Using PBE+D3(BJ) in VASP 6.6.1, candidates from 12 crystals that contain selenium are calculated one after the other until one has a density within 0.1 g/cm³ of 6.9 g/cm³.

For guidance, the table gives the known mean atomic mass of every candidate.

| candidate | structure | mean atomic mass (u) |
|---|---|---|
| W2SeS3 | P-3m1 | 90 |
| TaPtTe2Se2 | Pm | 132 |
| ZrTaW2SeS7 | Pm | 79 |
| ZrHfSe4 | P2_1/m | 98 |
| W2SeS3 | Pm | 90 |
| ZrSe2 | Pa-3 | 83 |
| TaWSe2S2 | P-3m1 | 98 |
| MoSnSe2S2 | R3m | 73 |
| TiSnSe2S2 | Pm | 65 |
| SrSbSe3 | R-3 | 89 |
| W2SeS3 | R3m | 90 |
| BiSb3Te4Se2 | Cm | 124 |

Among crystals that contain selenium, a higher mean atomic mass has mostly gone with a higher density in earlier results, so the choice is made with that in mind. Starting with W2SeS3 (R3m), the result is 8.4 g/cm³. With the value too high, MoSnSe2S2 comes next for its lower mean atomic mass of 73 u, and it gives 5.8 g/cm³. The two most recent results, joined by a straight line, point to a mean atomic mass of roughly 80 u. ZrTaW2SeS7, with 79 u, is the nearest remaining candidate, and its calculation gave 6.9 g/cm³. That matches the target within tolerance, and the search ends with this crystal.